Which strain along [010] under uniaxial stress gives PtRuO4 (Cmmm) the wanted volume per atom

The goal is to find the strain along [010] under uniaxial stress at which the volume per atom of PtRuO4 (Cmmm) comes to 10.61 Å³, give or take 0.01 Å³. The tool for this is PBEsol, run in VASP 6.6.1. The calculations could be run only at 0, +0.5, +1 and +1.5 %.

At 0 %, the first calculation yields 10.58 Å³. The result is too low. Basic physics says that stretching a crystal usually gives it more volume. This makes +0.5 % the sensible next setting. It returns 10.61 Å³. That is within the tolerance, so the search ends here.